PBEsol calculations in Quantum ESPRESSO 7.5 are run on 14 crystals with the half-Heusler structure, one at a time, until one shows a maximum zone-centre phonon frequency without LO shift of 206.6 cm⁻¹ within 10.0 cm⁻¹. From earlier calculations, the candidates have the following volumes per atom:

```
candidate  volume per atom (Å³)
ScAuSn                     22.0
TaAlPt                     18.1
CsKTe                      50.8
IrMoSi                     16.3
RuWSi                      16.0
TaRuBi                     20.2
CsKS                       38.2
PbHF                       16.2
MgPtSb                     20.6
ZnAlCo                     14.4
HfCoSi                     15.6
NaZnN                      12.2
TiCoSb                     16.4
NaAlGe                     20.9
```

Earlier calculations on crystals with the half-Heusler structure show volumes per atom and maximum zone-centre phonon frequencies without LO shift mostly moving in opposite directions: a larger volume per atom tends to come with a lower maximum zone-centre phonon frequency without LO shift. The search relies on this.

The search starts with NaZnN, which yields 405.3 cm⁻¹.

To bring the value down, the next choice has a larger volume per atom: NaAlGe, with 20.9 Å³, giving 268.7 cm⁻¹.

By a linear estimate, the target corresponds to a volume per atom of about 24.9 Å³. The next candidate is ScAuSn, nearest at 22.0 Å³, which gives 208.1 cm⁻¹.

This crystal is the one that was looked for, so the search ends after three runs.